Using EAM in LAMMPS 22 Jul 2025, we searched for the strain along [100] under uniaxial stress giving a uniaxial stress of 0.75 GPa for TiTa (Cmmm), to within 0.20 GPa. The available runs covered -2.4, -1.2, +1.2 and +2.4 % and no other settings.

The search began at −1.2 %, with a result of −0.78 GPa. The value was too low. Since more stretching needs more tensile stress, the next run used +2.4 %, which gave 1.73 GPa.

A straight line through the last two runs reached the target at about +1.0 %. The nearest available setting was +1.2 %, which gave 0.83 GPa. The value was within the tolerance, which ended the search.